# Setting biaxial strain in the (001) plane to reach a chosen density in AlGa2As2P (Pm)

The aim is to find the biaxial strain in the (001) plane at which AlGa2As2P (Pm) attains a density of 4.171 g/cm³ (tolerance 0.010 g/cm³). Calculations with GFN1-xTB in tblite are used to answer this. Calculations are available only at the following settings: -2, -1, 0, +1 and +2 %.

At 0 %, the initial calculation yields 4.227 g/cm³. At this stage the result is too high. It is known that stretching a crystal usually lowers its density. The search therefore moves to +2 %, where the value is 4.106 g/cm³. A linear estimate from the last two results places the target near +0.9 %. At +1 %, the closest setting available, the value is 4.166 g/cm³. The value is sufficiently close to the target of 4.171 g/cm³, and the search is complete after three runs.

The runs described above are collected in the table that follows, ordered as they were performed.

| strain (%) | density (g/cm³) |
|---|---|
| 0 | 4.227 |
| 2 | 4.106 |
| 1 | 4.166 |